At which share of Te replaced by Se does the formation energy of Bi2Sb2Te3S3 (Cm) come to -0.2956 eV/atom? The tolerance is 0.0040 eV/atom. To answer this, I ran PBE+D3(BJ) calculations in VASP. Runs are possible only at the following settings: 0, 33.3, 66.7 and 100 %.

A first run is made at 100 %. It gives -0.3383 eV/atom.

The first result, taken at the outermost setting, was under the target. The search can only move one way from there, so 66.7 % followed, giving -0.3037 eV/atom.

The last change helped, but the target is still not met. The next setting, 0 %, goes further in the same direction. It gives -0.2521 eV/atom.

The target is bracketed by the runs at 0 % and 66.7 %. A run in between, at 33.3 %, gives -0.2847 eV/atom.

No setting meets the target of -0.2956 eV/atom. It falls between the results for 33.3 % and 66.7 %, which are neighbours. Both results miss the tolerance. The best choice is 66.7 %, which gives -0.3037 eV/atom. Linear interpolation puts the target at about 52 %.